Calculations with rev-vdW-DF2 in VASP 6.6.1 are used to determine the share of S replaced by Se at which GeSnS2 (P2_1/c) reaches a density of 4.771 g/cm³, allowing a deviation of 0.050 g/cm³. Calculations are available only at 0, 12.5, 50, 87.5 and 100 %, so the answer can be given only in terms of these settings.

The first setting tried is 0 %, which gives 4.652 g/cm³. With the first run at one end of the range producing a value that was too low, only settings lying on one side were left to examine. Of these, 50 % came next, and the result was 5.186 g/cm³.

A linear estimate based on the last two runs puts the target near 11 %. Since the closest setting available is 12.5 %, the run is made there, with a result of 4.792 g/cm³. Since this agrees with the target of 4.771 g/cm³ within the tolerance, no further runs are needed.